CdGa2Se4 (I-4): determination of the uniaxial strain along z required for a specified energy above the undeformed crystal

At what uniaxial strain along z does CdGa2Se4 (I-4) have an energy above the undeformed crystal of 1.9 meV/atom, within 0.2 meV/atom? This is determined by calculation, using PBE in the unnamed plane-wave code. Runs are limited to +0.75, +1.5, +2.25 and +3 %, and no intermediate settings are available.

The first run, at +0.75 %, gives 0.2 meV/atom. With the current result too low, the search moves to +1.5 %, because the energy rises as the crystal is deformed further. The new value is 0.9 meV/atom. The change was in the right direction but insufficient, so we went on to +3 %, which gives 3.5 meV/atom. The results at +1.5 % and +3 % straddle the target. A run at +2.25 %, in between, gives 2.0 meV/atom. That is close enough to the target, and the search stops at this point.

The runs described above are listed below in the order in which they were carried out.

| strain (%) | energy above the undeformed crystal (meV/atom) |
|---|---|
| 0.75 | 0.2 |
| 1.5 | 0.9 |
| 3 | 3.5 |
| 2.25 | 2.0 |